This section finds the share of Ba replaced by Sr at which BaS (rock salt) has a Debye temperature of 336.18 K, within 4.00 K. The runs use PBEsol in VASP 6.6.1. Values can be obtained at 0, 25, 75 and 100 %, but not in between.

The search starts at 75 %. This gives 309.43 K. The value is too low. The direction is not yet known. A second run at 100 % gives 336.54 K. This lies close enough to the target of 336.18 K. The search stops after two runs. Between the runs, an interpolation gives 99.7 % as the setting for exactly 336.18 K.